For MnCrSe2 (P-3m1), a volume per atom of 17.2 Å³ is wanted, with a tolerance of 0.1 Å³. The pressure is changed from run to run, and the volume per atom is calculated each time with PBE in VASP. The choice of settings is limited, since a run can be set up only at 0, 2.5, 5 and 10 GPa.

To begin with, a calculation is made at 0 GPa. It gives 18.5 Å³.

The result obtained so far is too high. This can be corrected by using the fact that pressure lowers the volume per atom. On that basis 5 GPa is chosen, giving 17.2 Å³.

The required accuracy has been reached, and the search is finished with two runs.